I want the biaxial strain in the (0001) plane at which InGaZnO4 (R3m) has a volume per atom of 11.518 Å³, to within 0.030 Å³. The runs are PBEsol calculations in VASP. Runs are possible at -2, -1, 0, +1 and +2 % only, so I have to work with those points.

Run 1, at 0 %, gives 11.710 Å³. Stretching a crystal usually gives it more volume. With the current value too high, that points me to −2 %, and the run there gives 11.462 Å³. Since the target falls between −2 % and 0 %, the next run is at −1 %, which gives 11.588 Å³. No setting reaches 11.518 Å³ within the tolerance. The neighbouring settings −2 % and −1 % give results on either side of it, but neither is close enough. The closest is −2 %, at 11.462 Å³. A straight line between the two results reaches 11.518 Å³ at about −1.6 %.

I list the runs above again in the table, in the order in which they were made.

| strain (%) | volume per atom (Å³) |
|---|---|
| 0 | 11.710 |
| −2 | 11.462 |
| −1 | 11.588 |